The change in volume per atom of 14 point defects in crystals that contain gallium is calculated one candidate at a time, with PBE+D3(BJ) in VASP 6.6.1, until one reaches 1.0 % within 0.2 %.

Earlier calculations give the distance to the site's neighbours for each candidate, as follows.

| candidate | crystal structure | defect | mean distance to neighbours (Å) |
|---|---|---|---|
| GaInSe2 | P3m1 | 25% P | 2.34 |
| GaIn3Se4 | P3m1 | 25% Sb, −2% biaxial strain in the (0001) plane | 2.92 |
| Ga8Se5S3 | P3m1 | 12.5% Si | 2.40 |
| Ga2TeSe | P6_3mc | Sb-doped, cell of 32 atoms | 2.62 |
| Ga4SeS3 | P3m1 | I-doped, −2.4% biaxial strain in the (0001) plane, cell of 32 atoms | 2.75 |
| GaIn3TeSe3 | P3m1 | 16.7% As | 2.60 |
| Ga3InSeS3 | P3m1 | As-doped, cell of 32 atoms | 2.40 |
| GaIn3Se2S2 | P3m1 | Cl-doped, cell of 32 atoms | 2.62 |
| Ga3InSe2S2 | P3m1 | 12.5% Br | 2.70 |
| Ga2TeS | P-6m2 | 6.25% Zn, +1.5% biaxial strain in the (0001) plane | 2.56 |
| Ga3InTe2Se2 | P3m1 | 8.33% Si | 2.56 |
| GaP | zinc blende | Se-doped, cell of 32 atoms | 2.53 |
| Ga3P3H2 | R3m | Te-doped, cell of 32 atoms | 2.64 |
| Ga6In6TeSe9S2 | P31m | Bi-doped, cell of 24 atoms | 2.91 |

Earlier results for point defects in crystals that contain gallium show that a larger distance to the site's neighbours mostly goes with a larger change in volume per atom. This guides the choice of candidates. For Bi-doped Ga6In6TeSe9S2, the first candidate, the change in volume per atom is 2.0 %. Too high. Next is a crystal with a smaller distance to the site's neighbours: Ga3InSe2S2 with 12.5% Br, at 2.70 Å. It gives 0.9 %. That is close enough to the target, and this crystal is the one looked for.